We wish to determine the pressure that brings the change in volume per atom of TiPbN2 (R-3m) to -1.6 %, to within 0.2 %. The calculations are made in VASP with PBE. In the present case, a calculation can be run at 2, 4, 6 and 8 GPa only.

The first run, at 8 GPa, gives -4.5 %. With the first run at an end of the range and its result too low, the remaining candidates lie on one side. 6 GPa is run next and gives -3.5 %.

Assuming a straight line through the two most recent points, we expect the target at about 2.2 GPa. The run at 2 GPa, the nearest available setting, gives -1.2 %. Since the results at 2 GPa and 6 GPa enclose the target, the next run is at 4 GPa, between the two. The result is -2.4 %. This search finds no suitable setting. The target of -1.6 % lies between the results of the neighbouring settings 2 GPa and 4 GPa, and both are outside the tolerance. The result of 2 GPa, -1.2 %, is the closer one. If we draw a straight line between the two results, it reaches the target at about 2.7 GPa.